### A screen of cadmium-doped crystals for a chosen maximum gap near the Fermi level

Calculations with PBEsol in the unnamed plane-wave code, performed for one candidate at a time, were used to find which of 8 cadmium-doped crystals has a maximum gap near the Fermi level of 2.9 eV, within 0.1 eV. The change in volume per atom of each candidate, known from earlier calculations, is listed in the following table.

| candidate | crystal structure | defect | change in volume (%) |
|---|---|---|---|
| Ga5In2P7 | Imm2 | Cd-doped, cell of 28 atoms | -0.4 |
| ZnWO4 | P2/c | Cd-doped, cell of 24 atoms | 3.6 |
| KZn2BBr2O3 | R32 | Cd-doped, cell of 63 atoms | 1.0 |
| Li2O | Pnma | Cd-doped, cell of 48 atoms | 6.0 |
| NaLi4F5 | I4/mmm | Cd-doped, cell of 50 atoms | 6.1 |
| ZnCN2 | I-42d | Cd-doped, cell of 48 atoms | 2.0 |
| Zn3GaInO6 | R3m | Cd-doped, cell of 44 atoms | 0.2 |
| MgGaInO4 | R3m | Cd-doped, cell of 28 atoms | 0.6 |

Earlier results for cadmium-doped crystals show that those with a larger change in volume per atom mostly have a larger maximum gap near the Fermi level, and this trend guided the choice of candidates.

We began with Cd-doped MgGaInO4, whose maximum gap near the Fermi level comes out as 1.7 eV. With the value below the target, we turned to Cd-doped ZnWO4, whose change in volume per atom is larger at 3.6 %, giving 2.9 eV. The search among crystals stopped here, with the sought crystal identified after two runs.